The question is which of 12 crystals that contain tin has an effective electron mass of 0.108 mₑ, to within 0.020 mₑ. We answer it with PBE calculations in SIESTA, one candidate at a time.

We collect the band gap of the candidates, taken from earlier calculations, in the following table.

| candidate | structure | band gap (eV) |
|---|---|---|
| SiSn3O8 | Immm | 0.7 |
| Si3SnO8 | C2 | 3.0 |
| TiSnP2N6 | Imm2 | 0.6 |
| Si2GeSn3O12 | P1 | 2.4 |
| Hf2SnN4 | Imma | 1.3 |
| SrZrSnPbO6 | P4/mmm | 1.3 |
| K4Si9Sn3P12 | Pm | 0.9 |
| Mg4Si2GeSnN8 | P1 | 2.7 |
| ZrGe2SnO6 | Fm-3m | 1.5 |
| Cs2GeSnI6 | P4/m | 0.5 |
| HfSi2SnO8 | P-1 | 2.4 |
| GeSn3O8 | P2 | 0.5 |

Among crystals that contain tin, a larger band gap mostly goes with a larger effective electron mass in earlier results. We use this trend to choose the next candidate.

For K4Si9Sn3P12, the first candidate, we obtain an effective electron mass of 0.469 mₑ.

This is too high, so we turn to a crystal with a smaller band gap: Cs2GeSnI6, with 0.5 eV, gives 0.116 mₑ.

This crystal is the one sought, and the search ends.